The band gap of CdF2 (fluorite) depends on the biaxial strain in the (111) plane. The aim is a value of 5.34 eV, within 0.01 eV. The runs use G0W0@PBE in ABINIT 10.8.3. The structures used here come from an earlier relaxation with PBE. Calculations are available only at -2, -1, 0, +1 and +2 %.

The first run is at 0 %. It gives 5.30 eV. The target is higher than this. To learn which way to go, a second run is made at -2 %. It yields 5.37 eV. A linear estimate from the last two runs puts the target near -1.1 %. The closest setting that can be used is -1 %. The run there gives 5.34 eV. The tolerance is met. The search took three runs in total.